For GeBi2Te4 (R3m), the biaxial strain in the (0001) plane is sought at which the mean nearest-neighbour distance equals 2.989 Å to within 0.003 Å. The runs were made in the unnamed plane-wave code with r2SCAN+rVV10. Calculations can be carried out only at the following settings: -3, -1.5, 0, +1.5 and +3 %.

A first run was made at +1.5 %, giving 3.030 Å. The value obtained so far is too high. Since stretching a crystal usually moves its atoms apart, the next run is made with 0 %, which gives 3.015 Å.

A straight line through the last two runs reaches the target at about -2.6 %. The nearest available setting, -3 %, was run next and gave 2.987 Å. The tolerance is met, so the search is ended here.